The question: at which share of Co replaced by Cu does the net spin moment per atom of Co2NiRh (Pmm2) reach 1.157 μB, within 0.040 μB? Calculations with PBEsol in VASP answer it. Structure relaxation was done separately, with PBE. Only the settings 0, 25, 50 and 75 % are open to us.

The starting point is 75 %. There the value is 0.455 μB. The search starts at the edge of the range of settings. That first value is already too low. So every remaining candidate lies on one side. Next comes 50 %. The result is 0.817 μB. Fitting a straight line to the last two runs gives about 27 %. So the next run is at 25 %. It gives 1.035 μB. A straight line through the last two runs reaches the target at about 11 %. The nearest available setting is 0 %. It gives 1.226 μB. The search ends without a match. Settings 0 % and 25 % sit next to each other. Their results enclose 1.157 μB. Neither is close enough. The best run is 0 %, giving 1.226 μB. A linear estimate places the target at about 9 %.